Among 10 crystals of space group P4/mcc, I'm looking for one whose lattice parameter a comes to 6.230 Å, within 0.020 Å. Method: SevenNet-0 in SevenNet, one candidate per run. The mean atomic mass is already known for each candidate:

| candidate | mean atomic mass (u) |
|---|---|
| Sr2NbRuO6 | 46.52 |
| Sr2ZrRuO6 | 46.35 |
| Nb4NiSi | 76.40 |
| Sr2ZrTiO6 | 41.03 |
| La2ScAlO6 | 44.58 |
| Sr2NiTeO6 | 45.75 |
| Sr2HfRuO6 | 55.08 |
| Sr2HfTiO6 | 49.76 |
| Nb4NiSn | 91.50 |
| Sr2RuSnO6 | 49.10 |

The choice leans on earlier results for crystals of space group P4/mcc, where a higher mean atomic mass has mostly meant a larger lattice parameter a.

Nb4NiSn goes first and comes out at 6.304 Å.

Too high. Going to a lower mean atomic mass, I picked Sr2HfRuO6 (55.08 u), which gives 5.676 Å.

Too low. Going to a higher mean atomic mass, I picked Nb4NiSi (76.40 u), which gives 6.236 Å.

So this crystal is the one, and no further candidates need checking.